Calculations with PET-OMat-S+D3(BJ), performed in UPET, are used to determine the biaxial strain in the (111) plane at which the mean nearest-neighbour distance of NaF (rock salt) equals 2.2930 Å to within 0.0020 Å. Within this study, a crystal can be evaluated at -2, -1, 0, +1 and +2 % only.

The first run, at +1 %, gives 2.3206 Å. The result up to this point is too high. Given that stretching a crystal usually moves its atoms apart, the setting −1 % is examined next. It gives 2.3016 Å. A straight line through the last two results reaches the target at about −1.9 %. The nearest available setting, −2 %, gives 2.2923 Å. The target of 2.2930 Å is thereby met within the tolerance, and the search stops here.